Calculations with PBEsol in the unnamed code are used to search 13 crystals that contain gallium for an effective hole mass of 0.26 mₑ, within 0.02 mₑ. One candidate is calculated at a time. For each candidate, the band gap is already known from previous calculations and is listed below.

| candidate | band gap (eV) |
|---|---|
| Ga3In2P5 (R3m) | 0.8 |
| GaAg2BS4 (I-4) | 1.6 |
| Sc2GaIn2N5 (Cm) | 1.7 |
| Ga5As2P3 (Imm2) | 1.1 |
| AlGa4As2P3 (R3m) | 1.1 |
| ScAl2Ga3P6 (P3m1) | 1.0 |
| Sc3Al3Ga3In2BN12 (P3) | 1.7 |
| Al2GaB3N6 (P3m1) | 3.4 |
| ZnAlGaSe4 (I-4) | 1.9 |
| GaIn5As2P4 (P1) | 0.3 |
| AlGa2N3 (I-4m2) | 2.4 |
| ScGa2InO6 (P1) | 2.2 |
| Al3GaAs2P2 (P-1) | 0.4 |

Previous results for crystals that contain gallium suggest that a larger band gap is mostly accompanied by a larger effective hole mass. The next candidate is chosen on this basis. Starting with AlGa2N3, the calculation yields an effective hole mass of 0.48 mₑ. The result lies above the target, so ScGa2InO6 is taken next because of its smaller band gap of 2.2 eV. It gives 4.09 mₑ. The value for ScGa2InO6 departs from the target in the direction opposite to that expected. Factors other than the band gap are therefore involved. The search is continued. With the result too high, a candidate with a smaller band gap is selected, namely GaIn5As2P4 at 0.3 eV. It yields 0.08 mₑ. The linear estimate based on the last two results corresponds to a band gap of approximately 0.4 eV. The next candidate is therefore Al3GaAs2P2, with 0.4 eV, which gives 0.25 mₑ. This crystal meets the target of 0.26 mₑ within the tolerance and is the one sought.